For Al2AsP (R3m), the aim is an electron affinity of 4.514 eV within 0.020 eV. The thickness of a film with (11-20) faces is varied, and each setting is calculated with PBE in VASP 6.6.1. The calculations are restricted to the following settings: 6, 9.9, 13.9 and 17.9 Å.

The first run, at 6 Å, gives 5.078 eV.

The starting setting was at one end of the range, and the value it produced is too high. This leaves only settings on one side to try. We therefore continue with 13.9 Å, which yields 4.519 eV.

The run at 13.9 Å gives 4.519 eV, which meets the target of 4.514 eV. In total, two runs were needed.